Sought is the one among 16 crystals that contain molybdenum whose effective electron mass equals 1.210 mₑ within 0.060 mₑ. Each candidate is calculated in turn with r2SCAN using VASP 6.6.1. For each candidate, earlier calculations provide the band gap:

```
candidate       structure  band gap (eV)
WMoO6                Cmmm           0.53
WMoPb2O8              I-4           3.16
MoTe3O12           P4/mmm           0.73
SrMoSnO6             P312           2.38
Sr2CaMoO6           Fm-3m           2.45
Li3AlMo2As2O14        P-1           3.31
CaMgMo2N6              Cm           0.49
SrMoSe4            I4_1/a           0.54
Nb2MoO8              Cmm2           1.62
MgCdMo2O8              P2           2.76
WMoO6                Amm2           1.77
K3MoF6              Fm-3m           2.29
BaMoS4             I4_1/a           1.32
CsInMoS4            F-43m           0.99
Au2MoO4            spinel           0.74
MgZnMo2O8              P2           2.72
```

Guiding the choice is a trend seen in earlier results for crystals that contain molybdenum: a larger band gap mostly goes with a larger effective electron mass.

The search begins with MgCdMo2O8, which gives 1.768 mₑ. Too high. Moving to a smaller band gap, the next choice is Nb2MoO8 (1.62 eV), which yields 1.531 mₑ. With the value above the target, CsInMoS4 is tried next for its smaller band gap of 0.99 eV. The result is 0.975 mₑ. According to a straight line through the last two results, the target corresponds to a band gap near 1.26 eV. BaMoS4, whose band gap of 1.32 eV is closest among those left, yields 1.215 mₑ. Since the result falls within the tolerance of the target, this crystal is the answer and the search ends.